### Finding the biaxial strain in the (0001) plane that gives TaSiC2 (P3m1) the wanted density

The goal is a density of 7.91 g/cm³ for TaSiC2 (P3m1), within 0.01 g/cm³. We change the biaxial strain in the (0001) plane and calculate the density with AM05, using VASP. Pick the setting from this list: 0, +0.5, +1 and +1.5 %. Other values cannot be run.

We start at 0 %. The result is 8.02 g/cm³. The current value is too high. Because stretching a crystal usually lowers its density, the next setting is +1 %. This run gives 7.91 g/cm³. This is close enough to 7.91 g/cm³. We stop after two runs.